The share of Al replaced by Ga is sought at which AlInO3 (R3c) has a mean nearest-neighbour distance of 1.9647 Å within 0.0030 Å. Each run is a PBE calculation in VASP. Runs can be performed at 0, 25, 50, 75 and 100 % and at no other setting.

At 0 %, the first result is 1.9507 Å. Since the first run, at an extreme setting, came out too low, only the settings on one side remain. Setting 25 % follows and gives 1.9638 Å. The result is within the tolerance, so the search stops here, after two runs.